Search over biaxial strain in the (100) plane for HfSiSe (P4/nmm), target volume per atom 17.734 Å³ within 0.030 Å³, using PBEsol in VASP. Settings other than -1, 0, +1 and +2 % cannot be run.

The first setting, 0 %, gives 17.536 Å³. The result so far is too low, and stretching a crystal usually gives it more volume. +2 % is therefore next and gives 17.978 Å³.

A straight line through the last two results points to about +0.9 %. +1 % is the nearest setting and gives 17.754 Å³. That meets the target of 17.734 Å³ within tolerance after three runs. Search complete.